A wanted band gap among crystals that contain germanium: search notes

Among 12 crystals that contain germanium, I want the one whose band gap comes to 2.682 eV within 0.100 eV. The band gap is calculated with PBEsol+D3(BJ) in Quantum ESPRESSO, candidate by candidate. The geometries come from an earlier relaxation with r2SCAN. Known mean atomic mass of each candidate:

| candidate | mean atomic mass (u) |
|---|---|
| BeCu2GeTe4 (I-4) | 89.9 |
| BeGeTeC (I2_12_12_1) | 55.3 |
| GeO2 (rutile) | 34.9 |
| SiGeO4 (Pnc2) | 27.5 |
| BeCu2GeSe4 (I-4) | 65.6 |
| MgGeAs2 (I-42d) | 61.7 |
| CdGeAs2 (I-42d) | 83.7 |
| SiGe3O8 (P2) | 31.2 |
| CdGeN2 (I-42d) | 53.3 |
| Ge7C (P-43m) | 65.1 |
| Si3GeO8 (P2) | 23.7 |
| Ba2GeO4 (I4/mmm) | 58.8 |

My choice follows earlier results for crystals that contain germanium, in which a higher mean atomic mass mostly came with a smaller band gap.

For SiGeO4, the first candidate, the band gap is 3.438 eV. That is above the target. I move to a higher mean atomic mass and take GeO2 (34.9 u), which gives 1.694 eV. Taking the last two results as a straight line, the target lies at a mean atomic mass near 30.7 u, so I calculate SiGe3O8 (31.2 u) next: 2.697 eV. This is the crystal sought. Search finished after three runs.